Our question: among 11 crystals that contain antimony, which one has a maximum zone-centre phonon frequency without LO shift of 202 cm⁻¹, to within 20 cm⁻¹? Each candidate is calculated separately with PBEsol in the unnamed code. We already have the mean atomic mass for all the candidates, as listed here.

| candidate | structure | mean atomic mass (u) |
|---|---|---|
| Al2SbP | R3m | 52 |
| FeNiSb | half-Heusler | 79 |
| GaIn2Sb3 | I-4m2 | 111 |
| In4BSb2P3 | Cm | 81 |
| AlGa2SbN2 | Imm2 | 53 |
| GaB2Sb3 | P3m1 | 76 |
| AlIn2SbP2 | Imm2 | 73 |
| GaAlSb2 | Pmn2_1 | 85 |
| PbSb2O6 | P-31m | 61 |
| Zr2GaSb3 | P-4m2 | 103 |
| AlGaInSb3 | P6_3mc | 96 |

Among crystals that contain antimony, earlier results show that the maximum zone-centre phonon frequency without LO shift is mostly lower when the mean atomic mass is higher. This guides our choice of candidate.

To begin, we take Al2SbP, which gives 413 cm⁻¹. We are above the target, so we go to AlIn2SbP2, whose mean atomic mass of 73 u is higher. This gives 367 cm⁻¹. The result is above the target. Following the rule of thumb, we move to a higher mean atomic mass and choose GaAlSb2 (85 u), which gives 312 cm⁻¹. If the mean atomic mass and the result were linked by a straight line, the target would sit at about 109 u. We choose GaIn2Sb3, whose mean atomic mass of 111 u is closest, and get 201 cm⁻¹. This is within the tolerance of the target, so this crystal is the one we were looking for.